## A search of crystals that contain aluminium for a specified maximum zone-centre phonon frequency without LO shift

We screen 13 crystals that contain aluminium for a maximum zone-centre phonon frequency without LO shift of 675 cm⁻¹, allowing 10 cm⁻¹, with sequential optB86b-vdW calculations in VASP 6.6.1. Earlier calculations give the following values of volume per atom for the candidates.

| candidate | volume per atom (Å³) |
|---|---|
| TiAl (WC type) | 16.427 |
| Al2GaInN4 (P-42m) | 11.974 |
| AlP (zinc blende) | 20.670 |
| TaAl (WC type) | 17.058 |
| Al2TeSe (R3m) | 28.071 |
| AlSb (zinc blende) | 29.801 |
| AlCo (CsCl type) | 11.397 |
| AlAgTe2 (I-42d) | 30.646 |
| LiAl (Fd-3m) | 16.060 |
| LaAlO3 (cubic perovskite) | 10.890 |
| AlIr (CsCl type) | 13.574 |
| Al2PN (P3m1) | 15.112 |
| Sc2AlN3 (I4/mmm) | 10.507 |

The choice of candidates follows a trend seen in earlier results for crystals that contain aluminium. In these, a larger volume per atom usually comes with a lower maximum zone-centre phonon frequency without LO shift.

For AlSb, the first candidate, the calculation gives 309 cm⁻¹. To bring the value up, we move to AlIr, which has a smaller volume per atom (13.574 Å³). Its result is 286 cm⁻¹. Contrary to the rule of thumb, AlIr takes the value further from the target. The volume per atom evidently does not decide the outcome alone, and the search goes on. A smaller volume per atom should raise the result, so we calculate Sc2AlN3, with 10.507 Å³, and find 711 cm⁻¹. From a straight line through the two most recent results, the target corresponds to a volume per atom of about 10.767 Å³. The closest remaining crystal is LaAlO3 (10.890 Å³), with a result of 671 cm⁻¹. The value matches the target of 675 cm⁻¹ within the tolerance, so this crystal ends the search after four runs.